The search covers 11 crystals that contain tellurium and seeks a minimum direct gap of 0.981 eV, within 0.060 eV, using LDA in GPAW for one candidate after another. Before these calculations, a relaxation with PBE fixed the crystal structures.

The table below gives the known mean atomic mass for all candidates.

```
candidate,structure,mean atomic mass (u)
ScBiTeO2,I4mm,82.71
HfTeO4,Cmmm,61.68
Cd3TeSeS,Cm,95.98
MgCdTe2,Pmn2_1,97.98
Mg2TeS,P-4m2,52.07
BaAlGaTe4,I222,106.35
Y2Te2O,P-6m2,89.80
Cd3Te2Se,Imm2,111.90
AlAgTe2,I-42d,97.51
BiSbTe3,Cc,142.71
Si2TeS3,C2,46.66
```

For crystals that contain tellurium, earlier results link a higher mean atomic mass to a smaller minimum direct gap in most cases. The choice of the next candidate follows this trend.

ScBiTeO2 comes first and gives 1.412 eV.

The result exceeds the target. The search moves to a higher mean atomic mass and takes MgCdTe2 (97.98 u), which gives 1.124 eV.

A straight line through the last two results puts the target at a mean atomic mass of about 105.56 u. Among the remaining candidates, BaAlGaTe4 comes nearest (106.35 u) and gives 1.021 eV.

With this match, the search concludes after three runs.